**Picking a crystal from the crystals that contain titanium by its Drude plasma energy**

Question for this entry: which of the 11 crystals that contain titanium reaches a Drude plasma energy of 7.83 eV (within 0.20 eV)? Each candidate gets its own r2SCAN calculation in the unnamed code.

Earlier calculations give the following Fermi velocities for the candidates:

```
candidate,structure,mean Fermi velocity (×10⁵ m/s)
ZrTi2O,Cmmm,3.146
ZrTi2C,Cmmm,3.017
TiN,NiAs type,4.528
TiN,R3m,2.740
TiPd2,Immm,4.115
TiN,P6_3/mmc,4.871
Ti2Mo,I4/mmm,2.753
ZrTi2N,Cmmm,3.799
TiN,rock salt,7.259
TiPd2Sn,Heusler,3.711
TiW3,Fm-3m,5.868
```

Previous results for crystals that contain titanium link a higher Fermi velocity with a higher Drude plasma energy in most cases, and I choose the next candidate with that in mind.

First run: TiW3, with a Drude plasma energy of 7.46 eV.

To bring the value up I chose TiN (rock salt), whose Fermi velocity of 7.259 ×10⁵ m/s is higher. Its result is 7.86 eV.

This is within tolerance, so the search ends here after two runs.